The question is which of 11 crystals of space group P3m1 has a band gap of 2.174 eV, within 0.200 eV. The band gap is calculated for one candidate at a time with TASK in GPAW. All structures had been relaxed beforehand, with PBE.

The mean atomic mass is already known for each candidate and is listed below.

```
candidate   mean atomic mass (u)
SiGe3                       61.5
Al2GaAsP2                   43.4
Zn2CdTeSe2                  88.1
Al3BN4                      18.5
GeSiC2                      31.2
Si3GeC4                     25.6
AlBN2                       16.5
GaAl3N4                     25.8
Si3PbC4                     42.4
GaAlN2                      31.2
Si3SnC4                     31.4
```

The candidates were chosen with the help of a trend seen in earlier results for crystals of space group P3m1: where the mean atomic mass is higher, the band gap is mostly smaller.

A first calculation for Si3SnC4 yields 1.756 eV. The value lies below the target, and a candidate with a lower mean atomic mass is taken: Si3GeC4 (25.6 u), which gives 2.724 eV. The result is above the target. GeSiC2, whose mean atomic mass is higher (31.2 u), is calculated next, and 2.371 eV is obtained. This crystal matches the target of 2.174 eV within the tolerance and is taken as the result of the search.